Which of the films that contain gallium has the desired electron affinity?

Among 17 films that contain gallium, I looked for one with an electron affinity of 3.641 eV (within 0.040 eV), calculating candidates one by one with PBE in GPAW. For each candidate, the band gap from earlier calculations is as follows.

```
candidate          crystal structure                     film  band gap (eV)
Ga3As2P(11-20)                  P3m1                    3.9 Å           1.75
Al2GaSb3(11-20)                 P3m1                    4.4 Å           1.31
AlGaSbAs(010)                     Cm                    4.2 Å           1.70
Al3GaAs3P(010)                    Cm                   10.0 Å           0.88
GaAlP2(11-20)                    R3m                    7.8 Å           1.40
Ga5Bi2Sb3(110)                     –  11 Å, Bi at the surface           0.34
GaP(11-20)                  wurtzite                    3.9 Å           2.03
AlGaIn2Sb4(010)                   Cm                    9.1 Å           0.80
BaGa2As2(010)                 P2_1/c                   20.2 Å           0.63
AlGa2Sb2As(11-20)               P3m1                    4.3 Å           1.33
Ga3AlAs4(010)                     Cm                    8.2 Å           1.11
GaInBiI(10-10)                P6_3mc                   13.2 Å           0.29
GaInSbAs(11-20)                 P3m1                    6.5 Å           0.48
GaIn2Sb2As(010)                   Cm                    6.7 Å           0.38
Ga5Sb2As3(010)                    Cm                    8.4 Å           0.88
GaInTeSe(100)                     C2                    4.2 Å           1.30
Ga4Se5S(010)                       –   12 Å, S at the surface           1.30
```

The choice of the next candidate is guided by earlier results for films that contain gallium, in which a larger band gap mostly coincided with a smaller electron affinity.

For the first candidate, Al2GaSb3(11-20), the electron affinity comes out as 3.732 eV. Since the result is above the target, I chose a crystal with a larger band gap, namely GaAlP2(11-20) (1.40 eV), which gave 4.115 eV. For GaAlP2(11-20), the outcome departed from the target instead of approaching it, indicating that the band gap is only a rough guide. Since the result is above the target, I chose a crystal with a larger band gap, namely Ga3As2P(11-20) (1.75 eV), which gave 3.624 eV. This is the crystal in question, and the search ends after three runs.